Among 10 crystals of three elements, we look for a shear modulus of 23 GPa, allowing 3 GPa. Candidates are calculated one after another with PBE in the unnamed code. From earlier calculations, the candidates have the following values of volume per atom.

<table>
<tr><th>candidate</th><th>volume per atom (Å³)</th></tr>
<tr><td>LiAgO (I4/mmm)</td><td>13.69</td></tr>
<tr><td>InHO (Fddd)</td><td>12.34</td></tr>
<tr><td>ZnHg2Te3 (C2)</td><td>31.85</td></tr>
<tr><td>Hg6TeSe5 (P3m1)</td><td>31.71</td></tr>
<tr><td>Ge2SnO6 (C2)</td><td>15.67</td></tr>
<tr><td>ZnAg6Si (Pmm2)</td><td>17.10</td></tr>
<tr><td>Ga2HgS4 (I-4)</td><td>23.69</td></tr>
<tr><td>YGaO3 (R3c)</td><td>11.73</td></tr>
<tr><td>Al3In2N5 (R-3m)</td><td>10.25</td></tr>
<tr><td>Be3CoO4 (I-42m)</td><td>8.12</td></tr>
</table>

Since earlier results for crystals of three elements mostly pair a larger volume per atom with a lower shear modulus, we choose candidates accordingly. Starting with YGaO3, we obtain a shear modulus of 63 GPa. The result is above the target. Next is ZnAg6Si, with a larger volume per atom of 17.10 Å³, giving 27 GPa. To bring the value down, the search moves to a larger volume per atom and takes Ga2HgS4 (23.69 Å³), which gives 21 GPa. That matches the target of 23 GPa, so this is the crystal sought.